## Tuning the Fermi velocity of TaWN2 (Pmm2) by biaxial strain in the (100) plane

Calculations with LDA, done in Quantum ESPRESSO 7.5, are used to find the biaxial strain in the (100) plane at which the Fermi velocity of TaWN2 (Pmm2) comes to 4.673 ×10⁵ m/s, within a tolerance of 0.040 ×10⁵ m/s. Before these calculations, all structures were relaxed with PBE. For reference, the available settings are -3, -1.5, 0, +1.5 and +3 %, and no others.

At 0 %, the first calculation yields 5.060 ×10⁵ m/s. The value is above the target, and a single run cannot tell the direction, so we try +1.5 % next. The result is 4.831 ×10⁵ m/s. A linear estimate based on the two most recent runs points to about +2.5 %. Running at the nearest setting, +3 %, gives 4.667 ×10⁵ m/s. With this, the target of 4.673 ×10⁵ m/s is reached within the tolerance, and no further runs are needed.